At which biaxial strain in the (10-10) plane does the volume per atom of MgZn8CdSe10 (P3m1) reach 23.87 Å³, within 0.08 Å³? Calculations with PBEsol in GPAW answer the question. Calculations are available only at -1.5, 0, +1.5 and +3 %.

A first run at +1.5 % yields 23.65 Å³. The value found up to this point is too low. Stretching a crystal usually gives it more volume, so the search moves to +3 %, where the result is 24.05 Å³. Neither +1.5 % nor +3 % gives a result within the tolerance, even though they are neighbours and the target of 23.87 Å³ lies between their results. The closer one is +3 %, at 24.05 Å³. A straight-line estimate puts the target at about +2.3 %.